The goal here is to find, among 8 sheets that contain tellurium, one with an interlayer binding energy of 0.4336 J/m², within 0.0070 J/m². Candidates were calculated one after another with rVV10 in the unnamed plane-wave code.

Previous calculations already provide the layer spacing for all candidates. They are collected in the table.

| candidate | form | layer spacing (Å) |
|---|---|---|
| SnSb2Te4 | parallel, Te over Sb | 14.38 |
| As2Te2S | parallel, Te over S | 9.72 |
| BiSbTeSe2 | turned 180°, Se over Se | 10.89 |
| WTeSe | parallel, Se over a hollow | 6.90 |
| GeBi2Te3Se | parallel, Se over Te | 15.04 |
| GePbTeSe2 | parallel, Se over Pb | 10.21 |
| GaGeSbTe4 | turned 180°, Te over Ga | 14.16 |
| SnBiSbTe4 | parallel, Te over Bi | 14.45 |

The choice is guided by earlier results for sheets that contain tellurium. In these, crystals with a larger layer spacing mostly have a lower interlayer binding energy.

The search begins with SnSb2Te4, which gives 0.3782 J/m². That is too low, so a crystal with a smaller layer spacing comes next: GaGeSbTe4, with a layer spacing of 14.16 Å. It gives 0.4383 J/m². The search is finished: this is the crystal that was sought, found after two runs.